## Selecting from crystals that contain gallium by formation energy

We search 13 crystals that contain gallium for one with a formation energy of -0.6983 eV/atom to within 0.0300 eV/atom, running r2SCAN calculations in GPAW one candidate at a time.

Here is the volume per atom of each candidate, as found in earlier calculations.

```
candidate	volume per atom (Å³)
Ga5InSb6 (P3m1)	29.7
Ga4As3P (P-43m)	22.3
Zr10AlGaSn6 (P-31m)	21.4
Al2Ga2SbAs2P (Amm2)	23.8
LiGa2Pd (Pm-3m)	14.6
AlGaSbAs (P3m1)	25.8
ZrGa3 (I4/mmm)	17.2
GaSi (I-4m2)	17.0
AlGa2As2P (I-4m2)	22.1
AlGaInBiSb4 (I-4)	33.9
Ga3As2P (I-4m2)	22.1
GaAs (zinc blende)	22.9
Al3GaRu2 (C2)	13.8
```

We let earlier results for crystals that contain gallium guide the choice. In those, the ones with a larger volume per atom mostly have a higher formation energy.

1. For Ga5InSb6, the first candidate, we obtain -0.2325 eV/atom.
2. Since the result is above the target, we pick a crystal with a smaller volume per atom, namely AlGa2As2P (22.1 Å³). It gives -0.5241 eV/atom.
3. The last two results, joined by a straight line, call for a volume per atom of about 17.6 Å³. We take ZrGa3, the nearest remaining match at 17.2 Å³, and get -0.5439 eV/atom.
4. We need to come down, so we try a smaller volume per atom: LiGa2Pd at 14.6 Å³, which gives -0.4637 eV/atom.
5. The result for LiGa2Pd moved away from the target, against the rule of thumb, so the volume per atom is not all that counts. The search goes on. We need to come down, so we try a smaller volume per atom: Al3GaRu2 at 13.8 Å³, which gives -0.6942 eV/atom.

That matches the target of -0.6983 eV/atom, so this is the crystal we were looking for, found after five runs.